Tuning the minimum direct gap of SiGe3O8 (C2/m) by strain along [001] under uniaxial stress

This search aimed to find the strain along [001] under uniaxial stress that brings the minimum direct gap of SiGe3O8 (C2/m) to 2.40 eV, within 0.01 eV. All runs used WC in FLEUR. The structures used here had been relaxed beforehand with r2SCAN. Calculations could be set up at -2.4, -1.6, -0.8 and 0 % and at no other settings.

The search began at 0 %. The result was 2.34 eV. After the first run at the end of the range gave too low a value, the only settings left were on one side of it. We ran −1.6 % next. The result was 2.40 eV. That result met the target of 2.40 eV, and no further runs were made.